Calculations with PET-OMat-S in UPET are made, candidate by candidate, to find which of 8 crystals of four elements reaches a maximum zone-centre phonon frequency without LO shift of 762.35 cm⁻¹ within 20.00 cm⁻¹. For each candidate, the mean nearest-neighbour distance has been obtained in earlier calculations. The values are as follows.

| candidate | structure | mean nearest-neighbour distance (Å) |
|---|---|---|
| FeCoPdRh | Pmmm | 2.639 |
| NiPdPtRu3 | Pmm2 | 2.570 |
| HfV2IrO8 | C2/m | 1.961 |
| KScTeS | R3m | 2.871 |
| GaCu3Ag3Sb | R3m | 2.638 |
| Al4Ni3Cu2Ir | P3m1 | 2.416 |
| TiTaVB3 | Imm2 | 2.205 |
| Ga3In3As2N4 | Cm | 2.122 |

The choice is guided by earlier results for crystals of four elements, in which a larger mean nearest-neighbour distance mostly came with a lower maximum zone-centre phonon frequency without LO shift. The search starts with FeCoPdRh, which gives 226.85 cm⁻¹. A smaller mean nearest-neighbour distance is sought because the last value is too low. The candidate HfV2IrO8 (1.961 Å) is taken and gives 751.59 cm⁻¹. This crystal is therefore the one sought, and the search ends after two runs.